# Screening of crystals of space group I4/mmm for a target Fermi velocity

This section searches 8 crystals of space group I4/mmm for one with a Fermi velocity of 2.153 ×10⁵ m/s to within 0.080 ×10⁵ m/s, calculating the Fermi velocity of each candidate in turn with LDA in GPAW. Structures: relaxed with PBEsol prior to the calculations reported here.

Each candidate is listed with its mean atomic mass, which is already known.

```
candidate  mean atomic mass (u)
Ti2Ag                        68
CoGe2                        68
Ga3Au                       102
Fe2CoPt                      91
Hf2Ag                       155
Zr2Ag                        97
Fe2PdPt                     103
VAl3                         33
```

In earlier results for crystals of space group I4/mmm, mean atomic mass and Fermi velocity mostly rise together, with a higher mean atomic mass corresponding to a higher Fermi velocity. Candidates are chosen accordingly. The search begins with CoGe2, for which the calculated Fermi velocity is 4.910 ×10⁵ m/s. Too high. Moving to a lower mean atomic mass, VAl3 (33 u) is calculated next and gives 2.103 ×10⁵ m/s. With a deviation from 2.153 ×10⁵ m/s inside the tolerance, this crystal is the one sought.